This study addressed the biaxial strain in the (0001) plane required for a strain normal to the plane of -0.6 % in Si3Ge (P3m1), within 0.1 %. The strain normal to the plane was calculated with PBE using CP2K 2026.2. Only the settings -2.4, -1.2, +1.2 and +2.4 % were available for the calculations.

We started at -2.4 % and obtained 0.8 %.

It is known that a crystal that is stretched in a plane usually gets thinner across it. As the current value was too high, -1.2 % was tried next and yielded 0.4 %.

The previous step moved toward the target without reaching it. A run further along, at +1.2 %, yielded -0.3 %.

Drawing a straight line through the last two points gave an estimate of about +2.2 %. The nearest available setting was +2.4 %, which gave -0.6 %.

The target of -0.6 % was thus met within the tolerance, and no further runs were made.